We are looking among 11 crystals of space group R3m for one with a minimum direct gap of 2.4 eV, give or take 0.1 eV. Candidates are calculated one by one with PBE in VASP. We did not relax the structures in this step. That had already been done with PBEsol. Each candidate's mean atomic mass is known beforehand and is listed here.

| candidate | mean atomic mass (u) |
|---|---|
| Si3SnO8 | 27.6 |
| ZrSi2N4 | 29.1 |
| ScAlN2 | 25.0 |
| YSc2In2N5 | 47.8 |
| Zn2Cd3Se2S3 | 72.2 |
| Si4Ge | 37.0 |
| ScBN2 | 20.9 |
| ScGaN2 | 35.7 |
| Ga3AlAs4 | 67.0 |
| InBN2 | 38.4 |
| LaN3O6 | 27.7 |

Among crystals of space group R3m, those with a higher mean atomic mass mostly have a smaller minimum direct gap, judging by earlier results. That shapes which candidate we try.

The first candidate is ScAlN2, and its minimum direct gap comes out at 3.2 eV. The result is above target, so a higher mean atomic mass is called for. InBN2 has 38.4 u and comes out at 0.9 eV. A linear estimate from the last two points lands at about 29.7 u for mean atomic mass. The closest remaining candidate is ZrSi2N4 (29.1 u), which gives 2.2 eV. A straight line through the last two results puts the target at a mean atomic mass of about 27.7 u. Of the crystals left, LaN3O6 comes nearest, at 27.7 u, and it gives 2.3 eV. The search is done, since this crystal is the match. Total: four runs.